At which biaxial strain in the (0001) plane does the maximum zone-centre phonon frequency without LO shift of Ta2C (CdI2 type) come to 554.5 cm⁻¹, within a tolerance of 0.4 cm⁻¹? This is established through calculations with SevenNet-0 using SevenNet. The set of permitted settings comprises -2, -1, 0, +1 and +2 % and nothing beyond these.

The starting point is 0 %, which gives 557.2 cm⁻¹.

This value is too high, and a single run does not indicate in which direction to proceed. A second run is therefore made at +2 %, giving 553.1 cm⁻¹.

The last two runs, joined by a straight line, indicate the target at roughly +1.3 %. The closest setting that can be used is +1 %, where the result is 554.6 cm⁻¹.

This agrees with the target within the tolerance, so no further calculation is required.